**Elastic constant C44 among crystals of space group Pm-3m**

The target is an elastic constant C44 of 49.96 GPa, within 4.00 GPa, among 13 crystals of space group Pm-3m. Each candidate is calculated in turn with PET-OMat-S, using UPET.

Known values of the mean nearest-neighbour distance from earlier calculations are collected for all candidates here.

\begin{tabular}{lr}
\hline
candidate & mean nearest-neighbour distance (Å) \\
\hline
Zr3VC4 & 2.297 \\
Hf3TiN4 & 2.239 \\
YB6 & 1.827 \\
GaCd3N & 2.521 \\
Hf3SiN4 & 2.259 \\
Fe4N & 2.048 \\
Nb4C3N & 2.247 \\
ZnIn3Se3S & 2.869 \\
Ca3GeN & 2.611 \\
SrCd3O4 & 2.447 \\
Cd3PbSe4 & 2.938 \\
YSc3N & 2.519 \\
ZnSn3S4 & 2.850 \\
\hline
\end{tabular}

Among crystals of space group Pm-3m, a larger mean nearest-neighbour distance has mostly gone with a lower elastic constant C44 in earlier results, and the search uses this to choose.

For GaCd3N, the first candidate, the calculation gives 9.73 GPa.

The value is below the target. A candidate with a smaller mean nearest-neighbour distance, Hf3TiN4 at 2.239 Å, gives 114.79 GPa.

From a linear estimate the target lies near a mean nearest-neighbour distance of 2.413 Å. Among the candidates left, SrCd3O4 at 2.447 Å is closest. It returns 48.73 GPa.

That value meets the target of 49.96 GPa, so this crystal is the one looked for.